## Share of Ga replaced by Al as a control parameter for the Young's modulus of LiGaO2 (P4/mmm)

The target is a Young's modulus of 328.8 GPa for LiGaO2 (P4/mmm), within 4.0 GPa. The corresponding share of Ga replaced by Al is located by a sequence of MACE-MPA-0 calculations in MACE. The available runs are restricted to 0, 33.3, 66.7 and 100 %, and no intermediate settings can be computed.

The search begins at 0 %, where the value is 284.2 GPa. The search began at an extreme of the available settings. The value obtained there was too low, which leaves only settings on one side. Of these, 66.7 % is taken next and gives 330.8 GPa. Since this is within the tolerance, the search terminates here, having required two runs. From interpolation between the calculated points, a value of exactly 328.8 GPa corresponds to about 63.8 %.